### Finding the pressure that gives Si2GeC (P3m1) a chosen lattice parameter a

Our goal is a lattice parameter a of 3.34 Å for Si2GeC (P3m1), within 0.01 Å, and the setting we can change is the pressure. We find it by running PBEsol calculations in VASP. The settings available to us are limited to 0, 2, 4 and 6 GPa, so the search has to stay within these values.

As a starting point we choose 6 GPa, and the calculation gives 3.32 Å.

The value so far is too low. We know that pressure usually shortens the lattice parameters, so the next setting should lie on the side this points to. We try 2 GPa, which gives 3.38 Å.

If we draw a straight line through the last two results, it meets the target at roughly 4.7 GPa. We take the closest available setting, 4 GPa, and get 3.35 Å.

The result at 4 GPa is 3.35 Å, and this is close enough to 3.34 Å. In total we needed three runs.